At which pressure does the lattice parameter c of Pd6Si2Ge (P-6) come to 3.428 Å, within 0.004 Å? This was determined from PBEsol calculations in VASP 6.6.1. Apart from 0, 3, 6 and 9 GPa, no settings are accessible to the runs.

Starting at 6 GPa, the result is 3.379 Å. The value so far is too low. Since pressure usually shortens the lattice parameters, the next run uses 3 GPa, which gives 3.404 Å. From a straight line through the two most recent results, the target should be met near 0.1 GPa. The run was made at 0 GPa, the nearest possible setting, giving 3.430 Å. With this, the tolerance is satisfied and the search was stopped.